**Finding the shear strain between [1-100] and [0001] at which AlBPN (R3m) reaches a given band gap**

In this exercise we look for the shear strain between [1-100] and [0001] at which AlBPN (R3m) has a band gap of 1.976 eV, within 0.010 eV. The calculations are done with PBE0@PBE in GPAW. Before these calculations, the structures were relaxed with PBE+D3(BJ), a different method. The setting cannot be varied freely here, because results can be obtained at 0, +1.5, +3 and +4.5 % and at no other values.

At 0 %, the starting point, the result is 2.144 eV. The first run sat at the very edge of the available settings, and its value came out too high. That leaves only one direction in which to move, so the next run uses +3 %. The result is 1.979 eV. The result lies within the tolerance, and the search for 1.976 eV is complete after two runs.